In this example, runs with MS2 in VASP are made at different settings of biaxial strain in the (001) plane until the mean nearest-neighbour distance of SiGe7 (Cmm2) lies within 0.0020 Å of 2.4337 Å. Only the settings -1, 0, +1 and +2 % can be computed.

The first run, at 0 %, gives 2.4225 Å. Result so far: too low. Physical basis for the next step: stretching a crystal usually moves its atoms apart. Next setting: +1 %, giving 2.4337 Å. The result lies within the tolerance of the target value, and the search stops after two runs.